Search among crystals that contain gallium for a wanted formation energy

The aim is to identify, among 11 crystals that contain gallium, one with a formation energy of -0.41 eV/atom (within 0.03 eV/atom), calculating candidates one after another with PBE in VASP.

Listed below is the volume per atom for each candidate, as known from earlier calculations.

| candidate | structure | volume per atom (Å³) |
|---|---|---|
| LaGa2Co2 | P4/nmm | 17.39 |
| GaBP2 | I2_12_12_1 | 15.74 |
| Al2GaSb3 | Cmcm | 29.03 |
| ScGaN2 | Pmmn | 10.69 |
| Al2Ga2SiO8 | C2/m | 10.21 |
| Pr4Ga6In6Co | Im-3m | 22.82 |
| Pr3Al4Ga4Fe3 | Immm | 18.82 |
| SrAl3Ga | Cmme | 22.32 |
| YGa3N4 | Cmmm | 11.13 |
| TmAlGa2Ni2 | P6/mmm | 15.59 |
| Al5GaAs3P3 | P31m | 22.18 |

Among crystals that contain gallium, a larger volume per atom has mostly gone with a higher formation energy in earlier results, and the choice of candidates follows this trend.

Calculation starts with ScGaN2, which gives -0.92 eV/atom.

Since the value falls short, a candidate with a larger volume per atom comes next. That is TmAlGa2Ni2 (15.59 Å³), which gives -0.60 eV/atom.

The linear estimate based on the last two results is a volume per atom of about 18.50 Å³. Of the candidates not yet calculated, Pr3Al4Ga4Fe3 (18.82 Å³) lies nearest and yields -0.40 eV/atom.

This matches -0.41 eV/atom within the tolerance, and the search ends with this crystal.